Our aim is to find the biaxial strain in the (001) plane at which W3MoO12 (P4mm) has a density of 6.35 g/cm³, within 0.01 g/cm³. To this end we carry out a series of PBEsol calculations in VASP. We should keep in mind that runs are possible only at -1.5, -0.75, 0, +0.75 and +1.5 %.

The first run, at 0 %, gives 6.25 g/cm³.

So far the result is too low. Physics tells us that stretching a crystal usually lowers its density, and following that hint we move to -0.75 %, where the value comes out at 6.30 g/cm³.

The straight line through the two most recent runs crosses the target at about -1.50 %. Taking the closest available setting, -1.5 %, we find 6.35 g/cm³.

With 6.35 g/cm³ at -1.5 %, the target of 6.35 g/cm³ is reached, and the search ends after three runs.